# Searching among single layers for a given in-plane Young's modulus

Among 12 single layers, the aim is to find one whose in-plane Young's modulus is 62.4 N/m, within 2.0 N/m. Each candidate is calculated in turn with CHGNet 0.3.0 using the chgnet package.

The candidates and their mean nearest-neighbour distance, as found in earlier calculations, are as follows.

| candidate | mean nearest-neighbour distance (Å) |
|---|---|
| Ga2TeSe | 2.537 |
| FeCl3 | 2.410 |
| Si5C3 | 1.847 |
| Bi2Te3 | 3.080 |
| HfTeSe | 2.758 |
| Nb2Se3S | 2.554 |
| PbSe | 3.033 |
| ZrSe2 | 2.710 |
| Si3C5 | 1.598 |
| SnS2 | 2.602 |
| HfSn2Se6 | 2.697 |
| GaS | 2.356 |

Among single layers, a larger mean nearest-neighbour distance has mostly gone with a lower in-plane Young's modulus in earlier results, and the search uses this as a guide.

Starting with Nb2Se3S, the in-plane Young's modulus comes out at 33.6 N/m. To bring the value up, a crystal with a smaller mean nearest-neighbour distance is chosen: Si5C3, at 1.847 Å. It gives 62.2 N/m. This crystal is the one that was looked for, so the search ends after two runs.